A search over strain along [1-100] under uniaxial stress for the wanted band gap of Ga2SeS (P3m1)

The goal is a band gap of 1.78 eV for Ga2SeS (P3m1), within 0.01 eV. We look for the strain along [1-100] under uniaxial stress that gives it. The runs use HSE06@PBE in GPAW. One point on the geometry. The structures come from an earlier relaxation with PBE+D3(BJ). Nothing between the listed points is computed. The available settings are -1, 0, +1 and +2 %.

The search begins at 0 %, which gives 1.88 eV. We are above the target. To learn which way to move, we run at +1 %. The result is 1.78 eV. That is close enough to the target. The search took two runs.